Search over biaxial strain in the (10-10) plane for MgZnO2 (R3m). Target in-plane stress: 3.903 GPa within 0.400 GPa. Each run is a PBE calculation in VASP. The choice is limited to -2, -1, +1 and +2 %. Runs at other settings are not possible.

The search starts at −1 %, which gives −1.894 GPa.
The result is too low. From physics, more stretching needs more tensile stress. That points to +1 % as the next setting. +1 % gives 1.855 GPa.
Drawing a straight line through the two latest runs points to about +2.1 %. So the next run is at +2 %, which gives 3.652 GPa.
This is within the tolerance. The search ends here.